Can one of 9 crystals that contain sulfur reach a band gap of 1.842 eV? A match within 0.100 eV counts. We test candidates one after another with PBE0-1/3, run in VASP 6.6.1. A separate method, r2SCAN, was used earlier to relax the crystal structures.

The mean atomic mass of every candidate is already known. The table lists it.

```
candidate            mean atomic mass (u)
GaAgHg2SeS3 (Cm)                       94
Ta2S5 (C2/c)                           75
Ba3As2S8 (P-3m1)                       63
Ba3P2S8 (P-3m1)                        56
Ca2MgS3 (P-3m1)                        33
GaAgHg2Se3S (Cm)                      106
Ba3AsPS8 (P3m1)                        60
GaAgHg2S4 (I-42m)                      88
GaAgHg2Se2S2 (Fmm2)                   100
```

Earlier results for crystals that contain sulfur show a pattern. Those with a higher mean atomic mass mostly have a smaller band gap. This guides the choice of the next candidate.

1. For Ba3As2S8, the first candidate, the band gap is 3.611 eV.
2. Too high. GaAgHg2Se2S2 has a higher mean atomic mass, namely 100 u, so it comes next. It gives 2.035 eV.
3. Draw a straight line through the last two points. It reaches the target at a mean atomic mass of roughly 105 u. GaAgHg2Se3S, at 106 u, is the closest match left. It gives 1.853 eV.

The result is within the tolerance of the target value. This crystal is the answer.